**Identifying a crystal with a target Young's modulus among crystals of space group Cm**

Which of 13 crystals of space group Cm has a Young's modulus of 121 GPa, within 8 GPa? We calculated the Young's modulus with PET-OMat-S+D3(BJ) in UPET, one candidate at a time.

For each candidate, the volume per atom is already available from earlier calculations and is given in the table below.

\begin{tabular}{lr}
\hline
candidate & volume per atom (Å³) \\
\hline
Al2TeSe & 27.641 \\
Sc2BiSbTe2Se4 & 26.451 \\
Y2VInO7 & 15.656 \\
AlGaIn4Sb6 & 32.935 \\
Al3GaIn2N6 & 12.212 \\
CaMgBr2Cl2 & 27.057 \\
AlGa4AsP4 & 20.685 \\
Ga3Te2Se & 28.237 \\
Na4Se5S & 23.161 \\
In4BSb3As2 & 28.403 \\
Ga3In5S8 & 24.238 \\
Sc5GaInN7 & 11.221 \\
Sb4Te3S3 & 27.744 \\
\hline
\end{tabular}

Among crystals of space group Cm, a larger volume per atom has mostly been found together with a lower Young's modulus in earlier results, and the selection of candidates was guided accordingly.

The first candidate, Sc5GaInN7, gives a Young's modulus of 310 GPa.

Since the result is too high, CaMgBr2Cl2, whose volume per atom is larger at 27.057 Å³, was calculated next, giving 25 GPa.

Linear estimation from the two most recent results points to a volume per atom of about 21.723 Å³. Among the remaining crystals, AlGa4AsP4, with 20.685 Å³, is closest and gave 119 GPa.

This agrees with the target of 121 GPa within the tolerance, so this crystal is the one sought, identified after three runs.